The aim was to identify which of 10 crystals that contain scandium had a minimum direct gap of 5.8 eV within 0.1 eV. Candidates were calculated one after the other with r2SCAN+D3(BJ) in the unnamed plane-wave code. Prior to these calculations, the structures were relaxed with r2SCAN. The mean atomic mass, already known for every candidate, is listed in the following table.

```
candidate,structure,mean atomic mass (u)
ScAl3O6,R-3,22.2
YSc2In2N5,C2/m,47.8
Na3Y2ScO6,C2/m,32.3
ScGaO3,Cm,32.5
KScHf2O6,Amm2,53.7
Y2ScAu3O6,C2/m,75.8
MgSc2GeO6,P2_1/c,28.3
Sc2GaIn2N5,C2/m,45.9
Sc2AlIn2N5,C2/m,41.7
KScZr2O6,Amm2,36.2
```

Earlier results for crystals that contain scandium showed that those with a higher mean atomic mass mostly had a smaller minimum direct gap. This trend guided the choice of candidates. The calculation for KScHf2O6, the first candidate, yielded 4.2 eV. The result fell short of the target, so a candidate with a lower mean atomic mass was calculated next. For KScZr2O6, with 36.2 u, the result was 4.2 eV. The value lay below the target, and the search moved to a lower mean atomic mass. The candidate MgSc2GeO6, with a mean atomic mass of 28.3 u, gave 5.1 eV. A linear estimate based on the last two results gave a mean atomic mass of about 22.2 u. The candidate ScAl3O6, with 22.2 u, was closest and resulted in 5.8 eV. This crystal was therefore identified as the one sought, and the search ended after four runs.